Locating the share of Na replaced by Ag at which NaInS2 (R-3m) attains a given band gap

The task is to find the share of Na replaced by Ag that brings the band gap of NaInS2 (R-3m) to 0.358 eV within 0.090 eV. To this end, calculations were performed with PBEsol in the unnamed code. Calculations can be carried out only at the following settings: 0, 33.3, 66.7 and 100 %.

The initial run was made at 33.3 % and produced 0.798 eV. As the value is too high and the direction of the dependence is not yet known, a second run followed at 0 %, with the result 1.793 eV. The last step went in the wrong direction, so the next run was made on the other side, at 66.7 %. It gave 0.296 eV. This value agrees with the target of 0.358 eV within the tolerance, and the search ends here.